Target ionisation energy within films that contain gallium

Sought among 13 films that contain gallium: an ionisation energy of 4.9 eV, within 0.1 eV. Candidates are calculated one at a time with LDA in SIESTA. Structures were relaxed beforehand with PBEsol. From previous calculations, the candidates have the following band gaps:

```
candidate,crystal structure,film,band gap (eV)
ScZnGaO4(11-20),R3m,6.5 Å,2.8
Al2GaP3(100),I-4m2,3.9 Å,2.1
AlGa2As3(010),Imm2,18.1 Å,0.9
GaAlP2(11-20),P3m1,11.5 Å,1.4
Ga3AsN2(100),Imm2,3.4 Å,2.4
Ga2InP3(100),I-4m2,5.9 Å,0.2
InGaZnO4(11-20),R3m,8.3 Å,1.5
GaAlN2(110),P4/mmm,6.2 Å,0.3
ScGaN2(11-20),R3m,8.3 Å,1.6
Al5GaN6(10-10),P31m,14.1 Å,3.1
Al3Ga2As3P2(010),Cm,5.9 Å,0.3
AlGa4As4P(010),Cm,7.9 Å,1.0
GaTlTe2(101),I4/mcm,7.9 Å,0.8
```

Among films that contain gallium, those with a larger band gap have mostly had a higher ionisation energy in earlier results, which guides the search.

Starting with AlGa2As3(010): ionisation energy 5.2 eV.

The result is too high, which points to a smaller band gap. The next candidate is therefore GaAlN2(110), with a band gap of 0.3 eV, and it gives 4.6 eV.

Linear estimate: band gap of about 0.6 eV. Closest remaining candidate GaTlTe2(101) (0.8 eV) gives 4.9 eV.

Close enough to 4.9 eV, so this is the crystal sought.